Goal: a mean nearest-neighbour distance of 2.737 Å for GeSnTeSe (Pm), within 0.001 Å, by adjusting the biaxial strain in the (001) plane. Calculations: rev-vdW-DF2, VASP. Runs are possible at -3, -1.5, 0, +1.5 and +3 % and at no other settings.

First run: 0 %, result 2.733 Å. The result so far is too low. Since stretching a crystal usually moves its atoms apart, I moved to +1.5 %, which gives 2.736 Å. That is within the tolerance, so the search ends here.